The question was which of 13 crystals that contain oxygen has an isotopically pure lattice thermal conductivity at 300 K of 216.12 W/(m K), within 8.00 W/(m K). The isotopically pure lattice thermal conductivity at 300 K had to be calculated with PBEsol in Quantum ESPRESSO for one candidate at a time. The table below lists the Debye temperature of each candidate, as known from earlier calculations.

| candidate | structure | elastic Debye temperature (K) |
|---|---|---|
| NaRhO2 | R-3m | 507.72 |
| Ba2TaAlO6 | Fm-3m | 530.39 |
| Ba2MgWO6 | Fm-3m | 466.47 |
| SrO | rock salt | 440.15 |
| Rb2HgO2 | I4/mmm | 173.53 |
| HfO2 | I4_1/amd | 335.88 |
| LaScO3 | P-6m2 | 378.15 |
| BeO | P4_2/mnm | 1137.90 |
| CdAl2O4 | spinel | 554.60 |
| NaCoO2 | R-3m | 675.75 |
| BaTiO3 | R3m | 439.85 |
| BeO | wurtzite | 1237.09 |
| MgCO3 | R-3c | 736.72 |

In earlier results for crystals that contain oxygen, the Debye temperatures and isotopically pure lattice thermal conductivities at 300 K mostly rise together, a higher Debye temperature going with a higher isotopically pure lattice thermal conductivity at 300 K. I used this when choosing among the candidates. The first candidate was CdAl2O4, for which the isotopically pure lattice thermal conductivity at 300 K came out as 11.56 W/(m K). As the value was too low, I moved to BeO (P4_2/mnm), whose Debye temperature of 1137.90 K is higher. It gave 214.19 W/(m K). This is the crystal sought. The search took two runs in total.